The question was what biaxial strain in the (110) plane brings the volume per atom of GaN (zinc blende) to 11.772 Å³, give or take 0.020 Å³. I searched for the answer with Stillinger-Weber in LAMMPS 22 Jul 2025. I can't choose the setting freely. The runs can be done at 0, +1, +2 and +3 % and at no other values.

My first run, at 0 %, gave 11.483 Å³. The value so far was too low. Since stretching a crystal usually gives it more volume, I knew which side to go to, and the next run at +1 % gave 11.629 Å³. A straight line through the last two runs reaches the target at about +2.0 %. The nearest setting I could use was +2 %, and it gave 11.775 Å³. This is close enough to 11.772 Å³, and the search ended with that run.